We search for the biaxial strain in the (001) plane that gives SiGe5N8 (I-4) an in-plane stress of 3.87 GPa within 0.70 GPa. The in-plane stress is calculated with PET-MAD-S 1.6 in UPET. Only the settings -2.4, -1.2, +1.2 and +2.4 % are available for calculation.

A first calculation at -2.4 % gives -6.68 GPa. The search has so far given a value that is too low. We used the fact that more stretching needs more tensile stress to choose the next setting. That setting is -1.2 %. The result is -3.39 GPa.

The last two runs, joined by a straight line, point to about +1.4 %. The closest available setting, +1.2 %, gives 3.50 GPa. The deviation from 3.87 GPa is within the tolerance. In total, the search took three runs.